### Finding the biaxial strain in its plane that gives Zr4Se3S5 (single layer) the wanted ionisation energy

The aim was to find the biaxial strain in its plane at which Zr4Se3S5 (single layer) has an ionisation energy of 6.381 eV, to within 0.010 eV, using HSE06@PBE calculations in GPAW 26.7.0. Before the calculations, the structures were relaxed with a different method, PBEsol. The available runs are restricted to 0, +0.8, +1.6 and +3.2 %, and intermediate settings were not computed.

The first run, at +3.2 %, gives 6.641 eV. With the first run at an extreme setting giving too high a value, there was only one way to go, and +0.8 % was run next, giving 6.451 eV.

The last two runs, joined by a straight line, suggest roughly −0.08 %, and the nearest setting we could use, 0 %, yields 6.378 eV. That settles it: 0 % gives 6.378 eV, which meets the target.